# Finding the pressure that gives Ca2ZrSnO6 (P4/mmm) a desired lattice parameter a

To find out which pressure gives Ca2ZrSnO6 (P4/mmm) a lattice parameter a of 4.042 Å, within 0.004 Å, we carry out a series of PBE calculations in GPAW. Calculations are available only at the following settings: 0, 2.5, 5, 7.5 and 10 GPa.

The first run, at 5 GPa, gives 4.062 Å. The value so far is too high. Since pressure usually shortens the lattice parameters, the next setting to try is 10 GPa, which gives 4.025 Å. A linear estimate from the last two points puts the target near 7.7 GPa, so we run at 7.5 GPa, the closest setting, and obtain 4.043 Å. That is close enough to the target of 4.042 Å, and the search stops.